I search for the strain along [0001] under uniaxial stress at which the transverse strain of AlBN2 (R3m) comes to -0.14 %, accepting a deviation of 0.02 %. Each run is a PBEsol calculation in CP2K. I can only carry out calculations at -1, -0.5, +0.5 and +1 % and at no other setting.

I start at -1 %, which gives 0.16 %.

+0.5 % is the next setting I try, because the value is too high and a crystal that is stretched in one direction usually shrinks across it. It yields -0.07 %.

I draw a straight line through the last two results. It meets the target near +0.96 %, so I run at +1 %, the closest setting, and get -0.15 %.

The result lies within the tolerance, and I end the search.